### Which biaxial strain in the (0001) plane gives Ti5Ga4 (P6_3/mcm) the wanted volume per atom

PBEsol calculations in the unnamed plane-wave code are used to find the biaxial strain in the (0001) plane that gives Ti5Ga4 (P6_3/mcm) a volume per atom of 15.372 Å³. A result within 0.030 Å³ counts as a match. Only -2.4, -1.6, -0.8 and 0 % can be used as settings.

At 0 %, the first result is 15.539 Å³. The value so far is too high. It is known that stretching a crystal usually gives it more volume. The next setting is therefore -1.6 %. It gives 15.189 Å³.

The last two points, joined by a straight line, meet the target at about -0.76 %. The closest setting on offer is -0.8 %. There the value is 15.364 Å³. That is within the allowed distance from 15.372 Å³. The search is complete.